The question was at which strain along [0001] under uniaxial stress the basal-plane Drude plasma energy of LaAl2Ge2 (P-3m1) comes to 5.207 eV, within 0.007 eV. We answered it with PBEsol calculations in the unnamed code. The calculations are limited to -2, -1, 0, +1 and +2 %.

The first run, at 0 %, gave 5.182 eV. The result fell short of the target. A second run at +2 % was needed to see which way to move, and it gave 5.090 eV.

From the last two runs, a linear estimate puts the target at about -0.5 %. The run at the nearest setting, -1 %, yielded 5.206 eV. This lies within the tolerance of the target value. No further runs are needed.

A complete record of the runs, in the order in which they were made, is given in the table below.

| strain (%) | basal-plane Drude plasma energy (eV) |
|---|---|
| 0 | 5.182 |
| 2 | 5.090 |
| -1 | 5.206 |